# Tl4O3 (single layer): finding the biaxial strain in its plane that gives the wanted band gap

We calculate the band gap of Tl4O3 (single layer) with HSE06@PBE in GPAW at several values of the biaxial strain in its plane, and stop when it reaches 1.61 eV within 0.01 eV. All structures have already been relaxed with PBEsol, and we use them as they are. At present the workflow accepts just the settings -2, -1, 0, +1 and +2 %.

The first run, at +2 %, gives 1.68 eV. At the outermost setting the first run gives a value that is too high. The remaining candidates all lie on one side, and the next run, with +1 %, gives 1.61 eV. The result matches 1.61 eV within the tolerance, and the search stops after two runs.